### Matching a desired formation energy within crystals of space group R-3m that contain carbon

This search goes through 11 crystals of space group R-3m that contain carbon to find a formation energy of -0.275 eV/atom within 0.040 eV/atom. The calculations use optB88-vdW in VASP, one candidate at a time. The mean atomic mass is available for all candidates and appears in the following table.

```
candidate  mean atomic mass (u)
HfTaC2                    95.87
Hf2CN                     95.75
HfTiC2                    62.59
Hf2PC                     99.99
TaNbC2                    74.47
HfAlC2                    57.37
Hf2CO                     96.25
ZrHfC2                    73.43
Hf2Ta3C5                  95.99
TaVC2                     63.98
Hf2BC                     94.95
```

The choice of candidates is guided by earlier results for crystals of space group R-3m that contain carbon. In these, the formation energy is mostly lower when the mean atomic mass is higher.

The search starts with Hf2BC, which gives -0.782 eV/atom.

Too low a result calls for a lower mean atomic mass. The candidate TaNbC2, at 74.47 u, gives -0.641 eV/atom.

Since the value is too low, HfTiC2 is taken next for its lower mean atomic mass of 62.59 u. The result is -1.000 eV/atom.

The rule of thumb fails for HfTiC2, whose result moved away from the target. The mean atomic mass does not account for everything. Since the value is too low, HfAlC2 is taken next for its lower mean atomic mass of 57.37 u. The result is -0.259 eV/atom.

This crystal meets the target within the tolerance. The search is complete.